We look for a crystal with an effective hole mass of 2.158 mₑ, allowing 0.100 mₑ, among 17 crystals of three elements. One candidate at a time is calculated with PBE+U in SIESTA. The crystal structures were relaxed beforehand with PBEsol, a different method from the one used for the values here. The table below lists the band gap of each candidate, taken from earlier calculations.

```
candidate         band gap (eV)
TiMnO3 (R-3)              2.378
Ta3SbO10 (Pmm2)           1.052
GeSnO4 (P-42_1m)          0.750
Ge2N2O (Imm2)             2.844
YVO4 (I4_1/a)             3.073
Li2MnF4 (Cmmm)            3.824
VAlO4 (I4_1/a)            2.122
MnNiO3 (R-3)              1.699
HfGeO4 (P-42_1m)          2.425
Ta3VO10 (Pm)              1.603
Li3PO4 (Pmn2_1)           6.086
HfTi3S8 (Cm)              0.354
TiGeO4 (P-42_1m)          1.914
Ta3NbO10 (Pm)             1.925
Mg2GeO4 (P-3m1)           3.490
TaSbO5 (P2/m)             0.608
Ta3SbO10 (P4mm)           1.294
```

Earlier data on crystals of three elements show a tendency that helps here. Those with a larger band gap mostly also have a larger effective hole mass, and the next candidate is chosen accordingly. The first calculation, for Ge2N2O, gives an effective hole mass of 1.299 mₑ. Because this is too low, we try Li2MnF4, which has a larger band gap (3.824 eV), and obtain 4.059 mₑ. A straight line through the last two results puts the target at a band gap of about 3.149 eV. Of the candidates left, YVO4 comes nearest (3.073 eV), and it gives 2.145 mₑ. That is within the tolerance of the target, and this crystal is the one we wanted.